We search 11 crystals of four elements for a Debye temperature of 164.39 K, within 20.00 K. The calculations use PET-OMat-S in UPET. One candidate is done at a time.

The mean atomic mass is known for all of them. It is listed below.

```
candidate            mean atomic mass (u)
Ga3InAs2N2 (P3m1)                      63
Mg2ZnCdTe4 (P3m1)                      92
LiZnPO4 (I-4)                          24
CrAlInCu (P4mm)                        64
TiWMoC2 (R3m)                          70
MgCdHg3Se5 (Imm2)                     113
LaCeAl2Si2 (Imm2)                      65
ZrHfTi2Si8 (C222)                      49
AlIn7Sb2As6 (Pm)                       95
ZrTi3Nb2N6 (P4/mmm)                    42
Al3Ga3P2N4 (Cm)                        34
```

Earlier data on crystals of four elements help here. Those with a higher mean atomic mass tend to have a lower Debye temperature. So the mean atomic mass points to the next candidate.

Start with TiWMoC2. Result: 502.38 K.

The last result is too high. So a crystal with a higher mean atomic mass is next: MgCdHg3Se5, with 113 u. It gives 166.45 K.

This is the crystal that was sought.